Exercise: which of 14 single layers has an electron affinity of 4.92 eV, within 0.06 eV? The electron affinity is calculated one candidate at a time with PBEsol in VASP.

Values of band gap for the candidates, known from earlier calculations, are given in the table.

```
candidate      band gap (eV)
PbPS3                   2.10
CdHgCl4                 2.75
BePTe3                  0.34
HgPSeS2                 1.68
Hf2TiSe3S3              0.17
BiI3                    2.57
GeSnPI                  1.01
HgGeBr6                 1.47
AlB3P4                  1.39
CdGeI4                  1.93
ZnSiCl6                 3.85
Zr2Hf2TeSe3S4           0.00
Bi4Sb2Te4S5             0.53
CdSnSb2S6               0.76
```

Among single layers, a larger band gap mostly goes with a smaller electron affinity, according to earlier results. The search uses this rule. We begin with Zr2Hf2TeSe3S4 and obtain 5.30 eV. The result exceeds the target. We therefore choose CdSnSb2S6, whose band gap is larger (0.76 eV), and obtain 4.90 eV. The search therefore ends with this crystal.